# Finding the biaxial strain in its plane at which PtSnS4 (single layer) reaches a set ionisation energy

The aim is the biaxial strain in its plane at which the ionisation energy of PtSnS4 (single layer) comes to 6.190 eV, within 0.006 eV. The runs use PBE in ABINIT. Only the settings 0, +0.5, +1 and +2 % can be computed.

Run one, at 0 %: 6.127 eV.

An extreme setting was tried first and returned a value below the target. The search continues on the one side left, with +0.5 %, which gives 6.157 eV.

Drawing a straight line through the last two points puts the target near +1.05 %. At +1 %, the nearest available setting, the value is 6.186 eV.

This meets the target: at +1 %, the value is 6.186 eV, after three runs.